### Matching a wanted minimum direct gap within a set of crystals of three elements

Which of 10 crystals of three elements has a minimum direct gap of 1.30 eV, within 0.10 eV? The minimum direct gap is calculated for one candidate at a time, with PBE+D3 in SIESTA. The structures used here were relaxed with PBE before these calculations were made.

All candidates have a known mean atomic mass. The table gives these values.

| candidate | structure | mean atomic mass (u) |
|---|---|---|
| AlIn4P5 | Imm2 | 64 |
| Al5As4P | R3m | 47 |
| AlGaO3 | R3c | 29 |
| Si2GeN4 | Imma | 26 |
| AlGa4P5 | I-4 | 46 |
| ZnGeP2 | I-42d | 50 |
| Ga3In4P7 | R3m | 63 |
| MgZn5O6 | Cm | 37 |
| AlGaO3 | C2/m | 29 |
| Zn2TeS | R3m | 73 |

We choose candidates using a trend in earlier results for crystals of three elements. In these, the minimum direct gap is mostly smaller when the mean atomic mass is higher.

Ga3In4P7 is the first candidate. It gives 0.61 eV. The value falls short of the target. ZnGeP2, whose mean atomic mass is lower at 50 u, is calculated next. It gives 1.29 eV. The result is close enough to the target of 1.30 eV. This crystal is the answer, found after two runs.